## Finding the pressure that gives Al2Cu (I4/mcm) a chosen shortest interatomic distance

We want the shortest interatomic distance of Al2Cu (I4/mcm) to come to 2.413 Å, within 0.004 Å, and ask which pressure achieves this. The answer comes from PBE calculations in the unnamed code. The choice is restricted to -2, -1, 0, 0.3, 0.7, 1.5, 3, 5, 7.5 and 10 GPa, since these are the only settings at which a run can be made.

Our first calculation is made at 0 GPa. It gives 2.437 Å. So far the value is too high. Physics gives a clear hint here: pressure usually brings the atoms closer together. Following that hint, we move to 3 GPa and obtain 2.413 Å. This is within the tolerance, and the search ends here after two runs.